The task here is to find the biaxial strain in the (110) plane at which TiCrN2 (P4/mmm) has a maximum atomic spin moment of 2.27 μB, allowing 0.01 μB either way. The calculations use PBEsol in GPAW. For this question, I am limited to -2.4, -1.2, 0, +1.2 and +2.4 %.

My first run is at −2.4 %. The result is 2.12 μB. The first run sat at one end of the available settings and fell short. That leaves me settings on one side only. The next is −1.2 %, and it gives 2.17 μB.

From the last two runs, a straight line suggests about +1.2 %. I take +1.2 %, the nearest available setting, which gives 2.26 μB. This result lies within the tolerance of the target value, so no further run is needed.